# Zn2SiSnO6 (R3): the share of Zn replaced by Mg required for a given volume per atom

The question was at which share of Zn replaced by Mg the volume per atom of Zn2SiSnO6 (R3) reaches 10.23 Å³, within 0.01 Å³. It was answered by calculations with rigid-ion Morse in LAMMPS. No runs can be made at settings other than 0, 25, 50, 75 and 100 %.

First, a run at 25 % was made, giving 10.18 Å³. Too low a value was obtained, and one run does not show which way to go. A second run at 75 % gave 10.28 Å³.

The last two runs, joined by a straight line, reach the target at about 50 %. The run at 50 %, the nearest available setting, gave 10.23 Å³. With this result the target of 10.23 Å³ is reached within the tolerance, and the search was ended after three runs.